We search for the biaxial strain in the (001) plane that brings the volume per atom of NbMoO5 (Amm2) to 14.16 Å³ ± 0.02 Å³. All runs use CHGNet 0.3.0 in the chgnet package. Only the settings -2.25, -1.5, -0.75 and 0 % can be used.

The search begins at -2.25 %, which gives 13.81 Å³.

So far the value is too low. We know that stretching a crystal usually gives it more volume. The search therefore moves to -1.5 % and obtains 13.91 Å³.

A linear estimate from the last two runs puts the target near +0.38 %. We run at 0 %, the closest setting, and get 14.17 Å³.

This value is within the tolerance of the target. The search took three runs in total.